# The pressure at which SiGe (P3m1) reaches a chosen density

Using PBE in VASP, we calculate the density of SiGe (P3m1) at several values of the pressure until it reaches 3.83 g/cm³, within 0.01 g/cm³. Calculations are available only at 0, 1, 2 and 4 GPa, so the answer has to be chosen from among these settings.

The search opens with a run at 0 GPa, which gives 3.78 g/cm³. The result up to now is too low. It is known that pressure raises the density, so the setting should be changed in that sense, and we therefore try 2 GPa, obtaining 3.88 g/cm³.

On a straight line through the last two points, the target lies at about 1.0 GPa. The closest setting we can use is 1 GPa, and there the result is 3.83 g/cm³. With this result inside the tolerance, the search is finished.